# Search for the thickness of a film with (110) faces at which HgSe (zinc blende) reaches a target band gap

Runs with WC in SIESTA 5.4.2 determine at which thickness of a film with (110) faces the band gap of HgSe (zinc blende) comes to 0.548 eV, within 0.030 eV. The crystal structures had been relaxed with PBEsol before these calculations. The available settings are limited to 6.6, 8.8, 10.9 and 13.1 Å.

The first run, at 8.8 Å, gives 0.783 eV. Too high, with no direction known from one run. A second run at 13.1 Å yields 0.412 eV. The target lies between the results at 8.8 Å and 13.1 Å, so 10.9 Å is next. It gives 0.531 eV. That is close enough to the target, so the search stops here.

The runs, in the order in which they were carried out, are as follows.

| thickness (Å) | band gap (eV) |
|---|---|
| 8.8 | 0.783 |
| 13.1 | 0.412 |
| 10.9 | 0.531 |